Among 17 elemental crystals, we look for one with an elastic constant C44 of 24 GPa, to within 3 GPa. Each candidate is calculated in turn with SevenNet-0, using SevenNet. From earlier calculations we already know the mean nearest-neighbour distance of every candidate. They are collected here.

```
candidate    mean nearest-neighbour distance (Å)
Al (fcc)                                    2.86
Zr (fcc)                                    3.21
Ru (fcc)                                    2.70
Sb (Pm-3m)                                  3.11
As (Pm-3m)                                  2.73
Sc (bcc)                                    3.18
Au (fcc)                                    2.95
Fe (bcc)                                    2.46
Ca (bcc)                                    3.78
Mg (bcc)                                    3.09
Pd (fcc)                                    2.80
K (bcc)                                     4.62
Mn (fcc)                                    2.48
Sb (bcc)                                    3.28
Au (I4/mmm)                                 2.90
Co (hcp)                                    2.47
Sb (fcc)                                    3.39
```

We are guided by earlier results for elemental crystals, in which those with a larger mean nearest-neighbour distance mostly show a lower elastic constant C44.

1. Our first choice is Zr. The result is 0 GPa.
2. The value falls short, so we go to Pd, whose mean nearest-neighbour distance of 2.80 Å is smaller. We obtain 73 GPa.
3. From a linear estimate based on the last two results, the target lies at a mean nearest-neighbour distance of about 3.08 Å. The nearest remaining candidate, Mg with 3.09 Å, gives 16 GPa.
4. We are below the target, so we move to a smaller mean nearest-neighbour distance and take Au (fcc) (2.95 Å). The result is 9 GPa.
5. The result for Au (fcc) moved away from the target, against the rule of thumb, so the mean nearest-neighbour distance is not all that counts. We continue with the search. We are below the target, so we move to a smaller mean nearest-neighbour distance and take Al (2.86 Å). The result is 24 GPa.

So this is the crystal in question, and no further candidates need to be checked.